The question addressed here is at which biaxial strain in the (100) plane the density of Ga3As2P (Pmm2) comes to 4.81 g/cm³ within 0.01 g/cm³. Calculations with PBEsol in VASP 6.6.1 provide the answer. Runs can be carried out at 0, +1, +2 and +3 %, and at no other setting.

Starting at 0 %, the calculation returns 4.96 g/cm³.

Physical reasoning fixes the next step. The present value is too high, and stretching a crystal usually lowers its density, so the search continues with +1 %, giving 4.89 g/cm³.

By a linear estimate through the last two points, the target lies at about +2.1 %. The next run therefore uses +2 % and gives 4.82 g/cm³.

The target of 4.81 g/cm³ is thereby met within the tolerance, and the search ends after three runs.